## Volume per atom of YMgAuPb (F-43m) as a function of biaxial strain in the (001) plane

The search described here concerns the biaxial strain in the (001) plane at which the volume per atom of YMgAuPb (F-43m) attains 23.681 Å³, allowing a deviation of 0.007 Å³. It relies on calculations with SevenNet-0, run in SevenNet 0.13.0. Results can be obtained at -1, 0, +1 and +2 %, and at no other settings.

The first run, at +2 %, gives 23.828 Å³. It is known that stretching a crystal usually gives it more volume. As the value at this stage is too high, the search proceeds to +1 %, which gives 23.731 Å³. Although the previous step moved toward the target, it fell short. The search continues further at -1 %, which yields 23.662 Å³. A straight line fitted to the last two values meets the target at approximately -0.4 %. The run at 0 %, the setting closest to this estimate, returns 23.680 Å³. The target is thereby reached within the tolerance, and the search closes after four runs.